Using SIESTA 5.4.2 with LDA, we change the pressure for LiZr2BiSe6 (Pmm2) until its change in volume per atom lies within 0.10 % of -1.92 %. Calculations are limited to the settings 0.5, 1, 1.5 and 2 GPa.

At 0.5 GPa, the first result is -0.94 %.

The first run used an end setting of the range and its result was too high, so only settings on one side remain. The next is 1 GPa, which gives -1.88 %.

That meets the target -1.92 % within the tolerance. Search complete after two runs.